# Biaxial strain in the (001) plane as a means to set the maximum zone-centre phonon frequency without LO shift of ZnS (zinc blende)

This search seeks the biaxial strain in the (001) plane at which the maximum zone-centre phonon frequency without LO shift of ZnS (zinc blende) equals 279.34 cm⁻¹ within 0.50 cm⁻¹, computed with PBEsol in VASP 6.6.1. Calculations are available only at 0, +0.8, +1.6 and +2.4 %.

The first run, at +0.8 %, gives 277.90 cm⁻¹. This is too low, and one run does not show the direction, so a second run follows at +2.4 %. It gives 272.18 cm⁻¹. The direction was wrong. On the opposite side, at 0 %, the result is 280.47 cm⁻¹. Between the adjacent settings 0 % and +0.8 %, the result crosses the target of 279.34 cm⁻¹ without either falling within tolerance. 0 % is closest, with 280.47 cm⁻¹. Linear interpolation gives about +0.35 %.